This search determines the biaxial strain in the (111) plane that gives Ir2Pb2O7 (Fd-3m) a volume per atom of 12.917 Å³ within 0.020 Å³. Each run is a PET-OMat-S+D3(BJ) calculation in UPET. Results can be obtained for -1, 0, +1 and +2 %, and for no setting in between or beyond.

The initial run is at 0 %. It gives 12.600 Å³. The value so far is too low. Since stretching a crystal usually gives it more volume, the next setting is +1 %, which gives 12.765 Å³. The linear estimate from the last two runs is about +1.9 %. The closest setting that can be run is +2 %, and it gives 12.929 Å³. The value falls inside the tolerance, which ends the search.